Finding the biaxial strain in the (001) plane that gives Sn4SeS3 (Cmmm) a wanted volume per atom

For Sn4SeS3 (Cmmm), we look for the biaxial strain in the (001) plane that brings the volume per atom to 23.96 Å³, within 0.03 Å³. Each setting is calculated with LDA, using CP2K 2026.2. The available settings are 0, +0.75, +1.5 and +2.25 %. Runs at other values are not possible.

A first calculation at 0 % gives 23.72 Å³. Current value: too low. Because stretching a crystal usually gives it more volume, the search moves toward +0.75 %. Result: 23.95 Å³. That is within tolerance: +0.75 % gives 23.95 Å³, after two runs in all.